Finding the biaxial strain in the (001) plane at which NbBi (I4_1md) reaches a target in-plane stress

The question: at which biaxial strain in the (001) plane does the in-plane stress of NbBi (I4_1md) reach 1.732 GPa, within 0.300 GPa? We answer it with LDA calculations in SIESTA. The available settings are -1.6, -0.8, +0.8 and +1.6 %. No other values can be run.

Starting at -0.8 % gives -1.736 GPa. So far the value is too low. Physics helps here: more stretching needs more tensile stress. The next run therefore uses +1.6 % and gives 3.421 GPa.

The linear estimate from the last two runs is about +0.81 %. We take +0.8 %, the closest available setting. The result is 1.724 GPa. The tolerance is met, and no further run is needed.